Task: among 12 crystals that contain fluorine, find one with a density of 2.722 g/cm³, within 0.100 g/cm³. Method: PBEsol. Program: Quantum ESPRESSO 7.5. One candidate per run. The table gives the known mean atomic mass of each candidate.

\begin{tabular}{lr}
\hline
candidate & mean atomic mass (u) \\
\hline
LiSbF6 (Fm-3m) & 30 \\
CaF2 (Pnnm) & 26 \\
LiNbF3 (R-3c) & 31 \\
GeF2 (Pnma) & 37 \\
BaGaBO3F2 (P-62c) & 38 \\
RbAsF6 (R-3) & 34 \\
BaAgTeF (P4/nmm) & 98 \\
FeF3 (R-3c) & 28 \\
Cs2AuF4 (I4/mmm) & 77 \\
Hg3PbF8 (Pm-3m) & 80 \\
CsSrF3 (cubic perovskite) & 56 \\
Cs4IClF2 (P4/m) & 91 \\
\hline
\end{tabular}

For crystals that contain fluorine, earlier results link mean atomic mass and density. A higher mean atomic mass mostly comes with a higher density. The choice below follows this. The search starts with LiSbF6. Result: 3.302 g/cm³. The last result is too high, so the search moves to a lower mean atomic mass. CaF2 (26 u) gives 2.758 g/cm³. This crystal is the one sought. The search ends.